The task is to find a crystal with a bulk modulus of 89.4 GPa, within 3.0 GPa, among 8 crystals of space group P-43m. The bulk modulus of each candidate is computed separately with SevenNet-0+D3(BJ) in SevenNet.

The volume per atom of each candidate is known from earlier calculations and is listed below.

| candidate | volume per atom (Å³) |
|---|---|
| SrLi3GaTe4 | 30.73 |
| SrLi3ScTe4 | 32.80 |
| RbK3Na4Te4 | 38.77 |
| SrLi3AlTe4 | 30.27 |
| LaGd3Pt4Bi4 | 25.55 |
| Zr3HfS8 | 20.13 |
| SrLi3InTe4 | 32.76 |
| La3GdPt4Bi4 | 26.62 |

Among crystals of space group P-43m, a larger volume per atom mostly goes with a lower bulk modulus, according to earlier results. The search uses this rule.

We begin with Zr3HfS8 and obtain 124.9 GPa.

The value exceeds the target, so the choice moves to a larger volume per atom. LaGd3Pt4Bi4 (25.55 Å³) gives 90.4 GPa.

The search therefore ends with this crystal.